Among 13 crystals of space group Cm, a crystal with a minimum direct gap of 2.400 eV, within 0.070 eV, is sought. Candidates are calculated one after another with r2SCAN, using VASP.

Earlier calculations provide the volume per atom for every candidate. These values are given in the following table.

| candidate | volume per atom (Å³) |
|---|---|
| Mg3Zn3Cd2O8 | 12.906 |
| Zn5SeS4 | 20.141 |
| Cd5PbSe4S2 | 29.117 |
| MgZn4O5 | 11.849 |
| MgZrS3 | 21.945 |
| Zn2CdHgS4 | 22.517 |
| Ge3Sb2Te3S3 | 28.448 |
| Ba4Y2ScGaSe10 | 29.630 |
| Ge2SnTe3 | 29.730 |
| Mg2GePbO4 | 13.254 |
| Sc3InO6 | 12.432 |
| Hf2Pt2SeS7 | 21.525 |
| AlIn3Sb4 | 33.696 |

The choice of the next candidate is guided by earlier results for crystals of space group Cm, in which a larger volume per atom is mostly accompanied by a smaller minimum direct gap. The first crystal taken up is AlIn3Sb4, and its minimum direct gap is found to be 0.459 eV. Because the result lies below the target, the choice falls on a crystal with a smaller volume per atom, namely Zn5SeS4 (20.141 Å³). The calculated value is 2.439 eV. The crystal thus meets the target of 2.400 eV, and the search concludes.